### Crystals that contain manganese: screening by elastic constant C11

Which of 14 crystals that contain manganese has an elastic constant C11 of 307.77 GPa, within 10.00 GPa? The elastic constant C11 is calculated with r2SCAN in VASP, one candidate at a time. The following values of formation energy come from earlier calculations on the candidates.

```
candidate           formation energy (eV/atom)
MnSi (CsCl type)                         −0.12
TiMnIrGe (F-43m)                         −0.52
MnCu3 (Cu3Au type)                        0.01
MnAu2Sn (Heusler)                        −0.13
MnAl2 (P4/mmm)                           −0.16
MnAg3 (Cu3Au type)                        0.06
MnCo2Ge (Heusler)                        −0.31
MnCo (CsCl type)                         −0.15
MnNi3 (Cu3Au type)                       −0.21
Mn3Sn (Cu3Au type)                        0.00
MnGa2 (P4/mmm)                           −0.16
MnPt3 (Cu3Au type)                       −0.52
MnAg2Sn (Heusler)                         0.08
ZrMnIrGe (F-43m)                         −0.38
```

Within crystals that contain manganese, earlier data link a higher formation energy with a lower elastic constant C11 in most cases. This guides the choice, and the rule is not applied beyond crystals that contain manganese.

The search begins with MnAu2Sn, whose elastic constant C11 comes out at 94.75 GPa. The next candidate, MnPt3, has a lower formation energy of −0.52 eV/atom and gives 321.48 GPa. Too high: the search moves to a higher formation energy, choosing ZrMnIrGe (−0.38 eV/atom). The result is 339.22 GPa. ZrMnIrGe goes against the expected trend and lands further from the target. The formation energy alone does not decide, and the search goes on. The next candidate, MnNi3, has a higher formation energy of −0.21 eV/atom and gives 261.91 GPa. The last two results, joined by a straight line, point to a formation energy of about −0.31 eV/atom. Of the remaining crystals, MnCo2Ge (−0.31 eV/atom) is nearest, with 306.68 GPa. This crystal is the one that was looked for. No further candidates are checked.